### Screening of lead-doped crystals for a chosen substitution energy

Target: a substitution energy of 2.31 eV, within 0.20 eV. Candidates: 12 lead-doped crystals. Each is calculated in turn with PET-MAD-S 1.6 in UPET 0.3.1.

For each candidate, the change in volume per atom was calculated earlier. The table below collects these values.

```
candidate    crystal structure                                                               defect  change in volume (%)
InSnO4                   I-4m2                                           Pb-doped, cell of 30 atoms                  1.70
Ni2CuSn                   Amm2                                           Pb-doped, cell of 32 atoms                  0.99
AuPtSn4                   R-3m                                           Pb-doped, cell of 24 atoms                  0.87
LaSbTe                    Cmme  Pb-doped, +0.8% biaxial strain in the (110) plane, cell of 24 atoms                  0.31
PtN2                      Pa-3                                           Pb-doped, cell of 48 atoms                  1.95
Sn                     diamond                                           Pb-doped, cell of 32 atoms                  0.55
Ni3Cu3Sb2                P-4m2                                           Pb-doped, cell of 32 atoms                  0.57
Li5In4                   P-3m1                                           Pb-doped, cell of 36 atoms                  0.99
HfTi2TaSi8                  Pm                                           Pb-doped, cell of 24 atoms                  6.13
AlGa2In2As5                R3m                                           Pb-doped, cell of 30 atoms                  1.04
CaCuP                 P6_3/mmc                                           Pb-doped, cell of 24 atoms                  5.75
Ta2NbN3                    P-6                                           Pb-doped, cell of 36 atoms                  1.53
```

For lead-doped crystals, earlier results link the change in volume per atom to the substitution energy. A larger change in volume per atom mostly means a higher substitution energy. Candidates are chosen accordingly.

Run 1: Pb-doped Ni2CuSn. Result: 1.11 eV. The result falls short. The search moves to a larger change in volume per atom. The candidate is Pb-doped PtN2, at 1.95 %. The result is 2.30 eV. This is the crystal looked for. The search concludes.